We sought the pressure at which the band gap of H4C9N2O (C2/m) reaches 3.57 eV, within 0.02 eV, using DD-r2SCANH calculations in VASP. Before these calculations, the structures were relaxed with HSE06+D3, which is a different method. Calculations are available only at 0, 0.5, 1, 1.5 and 2 GPa.

The initial run at 0 GPa resulted in 3.97 eV.

The search began at an extreme setting. That run gave a value above the target. All remaining candidates therefore lie on one side. The next run, at 0.5 GPa, gives 3.85 eV.

A straight line through the last two runs reaches the target at about 1.67 GPa. The nearest available setting is 1.5 GPa, which gave 3.65 eV.

A linear estimate from the last two runs places the target near 1.90 GPa. We used the nearest available setting, 2 GPa, and obtained 3.57 eV.

This lies within the tolerance of the target value. No further runs are needed.

The table below lists all runs described above in the order in which they were performed.

| pressure (GPa) | band gap (eV) |
|---|---|
| 0 | 3.97 |
| 0.5 | 3.85 |
| 1.5 | 3.65 |
| 2 | 3.57 |